Selecting from crystals of space group R-3m by formation energy

Aim of this series: pick out, from 9 crystals of space group R-3m, a crystal with a formation energy of −3.45 eV/atom within 0.10 eV/atom, calculating one candidate at a time with SevenNet-0+D3(BJ) in SevenNet. Earlier calculations had given the volume per atom for every candidate. These values are listed below.

| candidate | volume per atom (Å³) |
|---|---|
| ScAl6InN8 | 9.1 |
| Y4Zr3HfO14 | 13.2 |
| K2Sn2O3 | 21.1 |
| Sb2Se3 | 26.3 |
| Zr3Hf2O10 | 11.0 |
| Y4HfGe3O14 | 11.7 |
| SiGeO4 | 19.0 |
| KNa4LiSb2 | 28.6 |
| CdCl2 | 25.4 |

The next candidate was chosen using earlier results for crystals of space group R-3m, in which a larger volume per atom mostly came with a higher formation energy. Run 1 was on SiGeO4. The formation energy came to −2.14 eV/atom. Result too high. Moved to a smaller volume per atom with Zr3Hf2O10 (11.0 Å³): −3.47 eV/atom. The value fell within the tolerance, so the search ended with this crystal.